An effective hole mass of 0.22 mₑ, within 0.03 mₑ, is sought among 11 crystals of space group R3m. The effective hole mass of each candidate is obtained separately from an r2SCAN calculation in the unnamed plane-wave code.

The following table gives, for each candidate, the minimum direct gap obtained in earlier calculations.

```
candidate    minimum direct gap (eV)
Si4SnC5                        3.044
Zn3Hg2SeS4                     0.695
MgAlInO4                       3.521
AlGa2In2As5                    0.360
ZrHf2TiO8                      2.406
ZrSiC2                         1.300
Al7Sb3As4                      0.977
Ga3B2P5                        0.939
Mg2SeS                         3.457
Al5SbAsP3                      1.146
AlIn4Sb5                       0.321
```

Earlier results for crystals of space group R3m point to a tendency for the effective hole mass to be larger when the minimum direct gap is larger, and the search makes use of this. The crystal ZrSiC2 comes first, and its effective hole mass turns out to be 0.81 mₑ. The value is too high, which points to a smaller minimum direct gap. The next choice, AlGa2In2As5 at 0.360 eV, yields 0.09 mₑ. By a linear estimate from the last two results, the target corresponds to a minimum direct gap near 0.530 eV. The closest remaining candidate is Zn3Hg2SeS4 (0.695 eV), which yields 0.32 mₑ. After three runs, the closest result remains that of Zn3Hg2SeS4, at 0.32 mₑ. The search rule and the values obtained so far indicate that the wanted crystal has a minimum direct gap between 0.360 eV and 0.695 eV, and as no untried candidate lies in that range, the search ends without a match.